At which strain along the line at right angles to a shortest lattice vector under uniaxial stress does the band gap of W2Se3S (single layer) come to 1.69 eV, within 0.01 eV? This is determined by calculations with PBEsol in CP2K. Calculations are restricted to the settings -0.8, 0, +0.8 and +1.6 %.

Starting at -0.8 %, the result is 1.71 eV.

With 0 %, the next run gives 1.69 eV. This follows from the first run, which used the outermost setting and returned a value that was too high, so only one side of the range was left to search.

The search ends here, since the result is close enough to the target. Total: two runs.